**Locating the biaxial strain in the (001) plane at which TiSiC2 (Cm) reaches a set density**

The question for TiSiC2 (Cm) is which biaxial strain in the (001) plane gives a density of 3.566 g/cm³ within 0.010 g/cm³. Runs with PBE in the unnamed code settle it. We can run the calculation at -2.4, -1.2, 0, +1.2 and +2.4 %, but not at any other setting.

The first run, at 0 %, gives 3.507 g/cm³. Setting -2.4 % is tried next and gives 3.614 g/cm³. The choice follows from the last result being too low, since stretching a crystal usually lowers its density. A linear estimate from the last two runs puts the target near -1.3 %. We run at -1.2 %, the closest available setting, and obtain 3.560 g/cm³. The result is close enough to 3.566 g/cm³, and no further runs are needed.